At which pressure does the mean nearest-neighbour distance of Ni8SiGe3 (P-6m2) come to 2.3454 Å within 0.0020 Å? This was determined from a series of PBE calculations performed with VASP. Runs are available at 0, 4, 8 and 12 GPa and at no other settings.

A calculation at 12 GPa gives a value of 2.3322 Å. The value obtained so far is too low. Since pressure usually brings the atoms closer together, the next run was made at 8 GPa, which gives 2.3457 Å. As this falls within the tolerance, the search stops, having taken two runs in total. Interpolation between the calculated points suggests that exactly 2.3454 Å corresponds to approximately 8.09 GPa.